## Finding a given formation energy among crystals of space group P31m that contain carbon

The formation energy of 8 crystals of space group P31m that contain carbon is calculated one by one with LDA (SIESTA 5.4.2) until one reaches 1.393 eV/atom within 0.040 eV/atom.

Candidates with their mean nearest-neighbour distance, as calculated before:

```
candidate  mean nearest-neighbour distance (Å)
Ti5SiC6                                  1.992
GeSn6C5                                  2.216
Nb5SiC6                                  2.024
SiSn5C6                                  2.047
Ta5SiC6                                  2.020
GePb6C5                                  2.322
Si6Ge5C                                  2.176
Si6GeC5                                  1.930
```

The choice of candidates relies on earlier results for crystals of space group P31m that contain carbon, in which a larger mean nearest-neighbour distance has mostly come with a higher formation energy.

Run 1, Nb5SiC6: formation energy -0.243 eV/atom. This is too low, so the next candidate has a larger mean nearest-neighbour distance: GePb6C5, with 2.322 Å. It gives 1.389 eV/atom. That meets the target of 1.393 eV/atom, so this crystal is the one looked for. Stopped after two runs.